**Search over the strain along [0001] under uniaxial stress for a target maximum zone-centre phonon frequency without LO shift in Zn (hcp)**

Calculations with PBEsol (VASP) are used to find the strain along [0001] under uniaxial stress that brings the maximum zone-centre phonon frequency without LO shift of Zn (hcp) to 154.56 cm⁻¹, within 1.00 cm⁻¹. Calculations are available only at the following settings: -2, -1, 0, +1 and +2 %.

At -1 %, the initial calculation yields 162.33 cm⁻¹. The value exceeds the target, and the direction of change is not yet known. A run at -2 % gives 163.43 cm⁻¹. The result moved further from the target, so the setting is reversed to +1 %, yielding 146.05 cm⁻¹. The linear estimate is -0.5 %. The nearest setting, 0 %, is calculated next and gives 154.71 cm⁻¹. As this is within tolerance of the target value, no further runs are needed.